**Log: screening crystals that contain cadmium by bulk modulus**

I want to find which of 12 crystals that contain cadmium has a bulk modulus of 43.63 GPa, within 4.00 GPa. I calculate the bulk modulus for one candidate at a time with LDA in SIESTA 5.4.2. Here is the mean nearest-neighbour distance of each candidate, as known from earlier work:

```
candidate,structure,mean nearest-neighbour distance (Å)
Cd2TeSe,P-4m2,2.67
ZnCdO2,P3m1,1.99
Cd4S3O,Pm-3m,2.60
ZnCdRh4O8,F-43m,2.02
Li2CdSi,Heusler,2.67
ZnCdHg2Te4,P-42m,2.71
Mg3CdTe4,P-43m,2.77
ZnCd2Hg2Se5,Imm2,2.57
HgCdSe2,P4/mmm,2.81
CdCuAgGeTe4,I-4,2.60
InCdBiTe,R3m,2.82
Zn3CdTe2Se2,P3m1,2.53
```

I go by a trend among crystals that contain cadmium: a larger mean nearest-neighbour distance usually comes with a lower bulk modulus. I started with ZnCdO2 and got 135.02 GPa. To bring the value down I chose Zn3CdTe2Se2, whose mean nearest-neighbour distance of 2.53 Å is larger. Its result is 57.06 GPa. Too high. I moved to Cd4S3O, whose mean nearest-neighbour distance is larger (2.60 Å), and got 102.90 GPa. The rule of thumb fails for Cd4S3O: the result moved away from the target. There is more to it than the mean nearest-neighbour distance. To bring the value down I chose InCdBiTe, whose mean nearest-neighbour distance of 2.82 Å is larger. Its result is 45.09 GPa. Close enough to 43.63 GPa. This is the one.